## Search over biaxial strain in the (0001) plane for a target density in InN (wurtzite)

We want to know the biaxial strain in the (0001) plane at which InN (wurtzite) has a density of 7.2 g/cm³, to within 0.1 g/cm³. The runs below were done with PBEsol in VASP 6.6.1. Results can be looked up for the settings -3, -1.5, 0, +1.5 and +3 %, but not for any intermediate setting.

A first calculation at 0 % yields 6.9 g/cm³. Given that the value is too low and that stretching a crystal usually lowers its density, the appropriate next setting is -1.5 %. It yields 7.0 g/cm³. A straight line through the last two runs reaches the target at about -4.5 %. The nearest setting available is -3 %, which gives 7.2 g/cm³. This meets the target within the tolerance. In total the search took three runs.